**Finding the strain along [0001] under uniaxial stress that gives YScO3 (R3c) a chosen band gap**

For YScO3 (R3c), we look for the strain along [0001] under uniaxial stress that gives a band gap of 4.29 eV, to within 0.01 eV. Each run is a PBEsol calculation in SIESTA. The choice is restricted to -2.25, -1.5, -0.75 and 0 %, since these are the only settings at which a run can be made.

We begin at -0.75 % and obtain 4.45 eV. Too high, then. One point says nothing about direction, so we add a run at -1.5 % and obtain 4.37 eV.

A linear estimate from the last two runs puts the target near -2.25 %. The nearest setting we can use is -2.25 %, and it gives 4.29 eV. This result lies within the tolerance, which completes the search.